Target: minimum direct gap of 1.43 eV for KSbS2 (C2/c), within 0.01 eV. Setting to vary: biaxial strain in the (001) plane. Calculations with PBEsol in VASP 6.6.1. The available settings are -2, -1, 0, +1 and +2 %. Nothing in between can be run.

First run at −2 %: 1.35 eV. The value from the first run was too low. That run was already at an end of the available settings. So the search moves to the one side left. Next is −1 %, with 1.39 eV. A line through the last two points hits the target near 0.0 %. Closest option is 0 %. Got 1.43 eV. That is within the tolerance. We stop here.